HgTe (zinc blende): band gap controlled by share of Hg replaced by Mg

We look for the share of Hg replaced by Mg that brings the band gap of HgTe (zinc blende) to 0.79 eV, within 0.10 eV, using HSE06 calculations in VASP 6.6.1. Before these calculations, each structure was relaxed with r2SCAN. Only the settings 25, 50, 75 and 100 % are available for runs.

First run: 50 %, giving 1.38 eV. Since the value is too high and the direction is not yet known, the next run is at 75 %. It gives 1.96 eV.

Drawing a straight line through the last two results puts the target near 25 %. The run at 25 %, the nearest setting, gives 0.73 eV. That is within the tolerance. The search stops here, after three runs.

Summary of all runs, in chronological order:

| share replaced (%) | band gap (eV) |
|---|---|
| 50 | 1.38 |
| 75 | 1.96 |
| 25 | 0.73 |